Runs with EAM in LAMMPS 22 Jul 2025 are used to determine the biaxial strain in the (0001) plane at which Cu (hcp) has a volume per atom of 11.908 Å³, within 0.030 Å³. The settings open to calculation are limited to -2, -1, 0, +1 and +2 %.

The search begins at 0 %, which gives 11.776 Å³. At this stage the result is too low. It is known that stretching a crystal usually gives it more volume, so the search moved to +1 %, which gave 11.918 Å³.

The result is within the tolerance, and no further runs are needed. An interpolation between the runs puts the point of exactly 11.908 Å³ at roughly +0.93 %.